Determination of the strain along [110] under uniaxial stress at which WO3 (P-42_1m) attains a specified minimum direct gap

Calculations with PBEsol, carried out in the unnamed code, were used to determine the strain along [110] under uniaxial stress at which the minimum direct gap of WO3 (P-42_1m) equals 1.291 eV within 0.008 eV. Results exist for the settings 0, +0.5, +1 and +1.5 % only. Intermediate settings were not computed.

Starting at 0 %, the value obtained is 1.179 eV.

A value that is too low at the outermost setting leaves only one direction open. This was the outcome of the first run, and the search continued with +1 %, which gave 1.291 eV.

The search therefore ends, having required two runs in total.